Goal: a volume per atom of 13.517 Å³ (tolerance 0.030 Å³) for Hf3Nb3C4 (P3m1), by adjusting the pressure. Method: PBEsol in GPAW 26.7.0. I can only run calculations at the following settings: 0, 2.5, 5 and 7.5 GPa.

I started at 0 GPa and obtained 13.955 Å³. At this point the result is too high. I know that pressure lowers the volume per atom, so the next setting to try is 2.5 GPa. It gave 13.764 Å³. The linear estimate from the two latest runs is 5.7 GPa. Taking the nearest setting, 5 GPa, I obtained 13.586 Å³. The value moved the right way, but not enough. The next run, at 7.5 GPa, gave 13.421 Å³. I found no setting that gives 13.517 Å³ within the tolerance. The settings 5 GPa and 7.5 GPa are adjacent, and their results lie on either side of the target without reaching it. Of the two, 5 GPa comes closest with 13.586 Å³. Interpolating linearly, the target would be reached at about 6.0 GPa.

The following table gives each run I performed, in the order in which it was done.

| pressure (GPa) | volume per atom (Å³) |
|---|---|
| 0 | 13.955 |
| 2.5 | 13.764 |
| 5 | 13.586 |
| 7.5 | 13.421 |